**Selection of a crystal with a target maximum zone-centre phonon frequency without LO shift from crystals of space group Cm that contain germanium**

The target is a maximum zone-centre phonon frequency without LO shift of 433.0 cm⁻¹, within 4.0 cm⁻¹, among 14 crystals of space group Cm that contain germanium. The maximum zone-centre phonon frequency without LO shift is obtained for one candidate at a time from GFN1-xTB calculations in tblite.

The following table lists the mean nearest-neighbour distance of the candidates, taken from earlier calculations.

```json
[
  {"candidate": "Si5Ge5Sn2", "mean nearest-neighbour distance (Å)": 2.47},
  {"candidate": "Si9Ge5", "mean nearest-neighbour distance (Å)": 2.44},
  {"candidate": "Ge13Sn", "mean nearest-neighbour distance (Å)": 2.50},
  {"candidate": "Si5GeSn2", "mean nearest-neighbour distance (Å)": 2.46},
  {"candidate": "Si3GeSn6", "mean nearest-neighbour distance (Å)": 2.56},
  {"candidate": "Si4Ge7Sn", "mean nearest-neighbour distance (Å)": 2.46},
  {"candidate": "Si3Ge4Sn3", "mean nearest-neighbour distance (Å)": 2.51},
  {"candidate": "SiGeSn", "mean nearest-neighbour distance (Å)": 2.47},
  {"candidate": "SiGe2Sn3", "mean nearest-neighbour distance (Å)": 2.53},
  {"candidate": "NbSi3Ge2C2", "mean nearest-neighbour distance (Å)": 2.10},
  {"candidate": "Si4GeSn3", "mean nearest-neighbour distance (Å)": 2.49},
  {"candidate": "Si6Ge5Sn", "mean nearest-neighbour distance (Å)": 2.44},
  {"candidate": "Si2Ge3Sn5", "mean nearest-neighbour distance (Å)": 2.55},
  {"candidate": "Si7Ge3Sn2", "mean nearest-neighbour distance (Å)": 2.44}
]
```

The choice is guided by earlier results for crystals of space group Cm that contain germanium, in which those with a larger mean nearest-neighbour distance mostly have a lower maximum zone-centre phonon frequency without LO shift. For Si5Ge5Sn2, the first candidate, the calculated maximum zone-centre phonon frequency without LO shift is 428.6 cm⁻¹. This is too low, so a crystal with a smaller mean nearest-neighbour distance is taken next: Si4Ge7Sn, whose mean nearest-neighbour distance is 2.46 Å. It gives 420.3 cm⁻¹. Contrary to expectation from the rule of thumb, the result for Si4Ge7Sn moved away from the target. The mean nearest-neighbour distance is thus only a partial guide, and the search goes on. With the value too low, Si9Ge5 is chosen next for its smaller mean nearest-neighbour distance of 2.44 Å. Its result is 435.4 cm⁻¹. This identifies the crystal sought, after three runs.